Strain along [1-100] under uniaxial stress as a means to set the volume per atom of Al2GaInO6 (R3)

The aim here is to find the strain along [1-100] under uniaxial stress that gives Al2GaInO6 (R3) a volume per atom of 10.247 Å³, within 0.010 Å³. All runs use MACE-MPA-0, in MACE. The calculations cover only the settings 0, +1.5, +3 and +4.5 %.

The first run, at +1.5 %, gives 10.112 Å³.

The result so far is too low. Since stretching a crystal usually gives it more volume, the next setting is +3 %. It gives 10.177 Å³.

By a linear estimate from the last two runs, the target lies at about +4.6 %. The next run is at +4.5 %, the closest setting. It gives 10.244 Å³.

This lies close enough to the target of 10.247 Å³. The search stops after three runs.